The aim is to find the biaxial strain in the (001) plane at which In5SbAs2P2 (Imm2) attains an in-plane stress of 1.458 GPa, to within 0.200 GPa. Calculations with GFN1-xTB in tblite 0.8.0 provide the answer. Runs are available at -3, -1.5, +1.5 and +3 % and at no other settings.

The first run, at -1.5 %, gives -0.806 GPa. The current result is too low, and more stretching needs more tensile stress. The next run therefore uses +1.5 % and yields 0.728 GPa. Drawing a straight line through the two latest results puts the target near +2.9 %. At +3 %, the closest setting on offer, the result is 1.400 GPa. With this result inside the tolerance, the search concludes.